# Searching films that contain oxygen for a given electron affinity

Which crystal, of 14 films that contain oxygen, reaches an electron affinity of 1.6 eV, within 0.1 eV? Candidates are calculated singly with PBE in SIESTA 5.4.2. Earlier calculations give the mean nearest-neighbour distance of each candidate:

| candidate | crystal structure | film | mean nearest-neighbour distance (Å) |
|---|---|---|---|
| Na2HgO2(110) | I4/mmm | 9.8 Å | 2.151 |
| HfO2(100) | Pca2_1 | 7.9 Å | 2.007 |
| BaSnO2(010) | P2_1/c | 16.4 Å | 2.272 |
| BeO(11-20) | wurtzite | 10.8 Å | 1.618 |
| LiO2(001) | Pnnm | 5.3 Å | 1.558 |
| ZnO(10-10) | wurtzite | 5.7 Å | 1.907 |
| Li2PdO2(010) | Immm | 5.7 Å | 1.959 |
| Sr2HfO4(010) | Pbam | 5.2 Å | 2.167 |
| Ta2O5(010) | Pmmn | 19.7 Å | 1.922 |
| TaInO4(001) | – | 8 Å, O at the surface | 1.946 |
| Ti4SeO7(110) | – | 13 Å, Se at the surface | 1.960 |
| CsRbO(11-20) | – | 8 Å, Rb at the surface | 2.588 |
| MgO(001) | rock salt | 4.2 Å | 2.132 |
| KClO3(100) | Pnma | 13.8 Å | 1.803 |

Earlier results for films that contain oxygen show that those with a larger mean nearest-neighbour distance mostly have a smaller electron affinity. This guides the choice of candidate.

First: Li2PdO2(010). Result: 3.2 eV.

Too high. Next comes BaSnO2(010), with a larger mean nearest-neighbour distance of 2.272 Å. Result: 1.1 eV.

Linear estimate: a mean nearest-neighbour distance of about 2.197 Å. Nearest remaining candidate: Sr2HfO4(010), at 2.167 Å. Result: 0.9 eV.

Contrary to the guide, Sr2HfO4(010) moves the result away from the target. Other factors besides the mean nearest-neighbour distance matter here. The search continues. Since the value is too low, MgO(001) is tried next for its smaller mean nearest-neighbour distance of 2.132 Å. It gives 1.6 eV.

This crystal meets the target of 1.6 eV, and the search ends after four runs.